# Volume per atom of FeNi6Pt (Fm-3m) as a function of strain along [111] under uniaxial stress

The aim was to find the strain along [111] under uniaxial stress for which the volume per atom of FeNi6Pt (Fm-3m) equals 11.10 Å³ within 0.01 Å³. All runs used PBEsol in VASP. Calculations are available only at the following settings: -4.5, -3, -1.5 and 0 %.

We began at 0 %, which yields 11.18 Å³. It is known that stretching a crystal usually gives it more volume. As the value so far was too high, the search moved to -3 %, where the result was 11.02 Å³. From a linear estimate based on the last two runs, the target should be reached near -1.5 %. The run at -1.5 %, the nearest available setting, gives 11.10 Å³. The tolerance is thus satisfied, and the search terminates after three runs.